The task: find, among 10 crystals that contain oxygen, a crystal whose density equals 6.423 g/cm³ to within 0.300 g/cm³. LDA calculations in GPAW 26.7.0 handle one candidate at a time. Each candidate comes with a known mean atomic mass, listed below.

```
candidate         structure  mean atomic mass (u)
SnSiO4               I4_1md                 35.13
Ba2ZnMoO6             Fm-3m                 53.20
CsW2O6                Fd-3m                 66.29
PbTiO3                 Amm2                 60.61
BaTiO3     cubic perovskite                 46.64
ZnCdO2                  R3m                 52.45
MgCO3                  R-3c                 16.86
Ca2O                   R-3m                 32.05
HfO2                 P2_1/c                 70.16
Hf3SnO8               P-43m                 65.18
```

For crystals that contain oxygen, earlier results link a higher mean atomic mass mostly to a higher density. We pick candidates with this in mind. First we compute Ca2O and find a density of 2.652 g/cm³. Since the value is too low, we choose PbTiO3, with a higher mean atomic mass of 60.61 u, and obtain 8.403 g/cm³. A linear estimate from the last two results suggests a mean atomic mass of roughly 50.78 u. The closest remaining candidate is ZnCdO2 (52.45 u), which yields 6.614 g/cm³. With this the target 6.423 g/cm³ is reached, and this crystal is our answer. The search uses three runs.